I searched 12 crystals of space group I4/mmm that contain oxygen for an effective electron mass of 0.52 mₑ, with a tolerance of 0.01 mₑ, calculating one candidate at a time with PBE in VASP.

I collected the band gap of the candidates from earlier calculations in this table:

```
candidate   band gap (eV)
Li2Nb2CdO7           1.70
Zr3Hf2O10            3.37
Mg5Cd2O7             1.19
Zn2SiO4              1.43
Sr3Zr2O7             3.20
Sr4Hf3O10            3.66
Ca4ZnO5              2.44
Lu2MgO4              3.26
Ba2Hf2SO5            2.16
Mg5Zn2O7             2.35
SiO2                 5.36
Ba4CaO5              2.12
```

I chose the next candidate using a trend from earlier results: for crystals of space group I4/mmm that contain oxygen, a larger band gap mostly means a larger effective electron mass.

The first run, on Mg5Zn2O7, gives 0.30 mₑ.

That is too low. The next candidate has a larger band gap. It is Sr4Hf3O10, at 3.66 eV, and it gives 0.51 mₑ.

That matches 0.52 mₑ, so this is the crystal I was after, found in two runs.